Looking through crystals that contain gallium for a given band gap

We search 14 crystals that contain gallium for a band gap of 3.4 eV, within 0.2 eV, calculating one candidate at a time with r2SCAN+D3(BJ) in the unnamed code. The structures we start from come out of an earlier relaxation with r2SCAN, not with the method used here. Here is the mean atomic mass for all the candidates, known before we begin:

| candidate | structure | mean atomic mass (u) |
|---|---|---|
| ScGaO3 | Cm | 32.5 |
| Ga3In4AsP6 | Cm | 66.4 |
| NbGa2SbO8 | Cm | 40.2 |
| LuGaO3 | R3c | 58.5 |
| ScGa3C3 | P-6m2 | 41.5 |
| Y2ScGaN4 | Pm | 43.6 |
| Ga6As3P2N | Cm | 59.9 |
| Al3GaO6 | R-3 | 24.7 |
| Ga3In3Sb2As2P2 | Pmn2_1 | 84.1 |
| AlGa3P2N2 | Cm | 40.8 |
| GaCuSiSe4 | I-4 | 68.2 |
| GaIn5N6 | P31m | 60.7 |
| Al2Ga2SnO8 | C2/m | 33.9 |
| GaInTeS2 | Cc | 75.3 |

Earlier results for crystals that contain gallium show that those with a higher mean atomic mass mostly have a smaller band gap. We use that to pick which candidate to try.

We try Y2ScGaN4 first and find 2.0 eV. Since we're below the target, we try ScGaO3, with its lower mean atomic mass of 32.5 u. It gives 3.5 eV. That is the one we want, so we stop the search after two runs.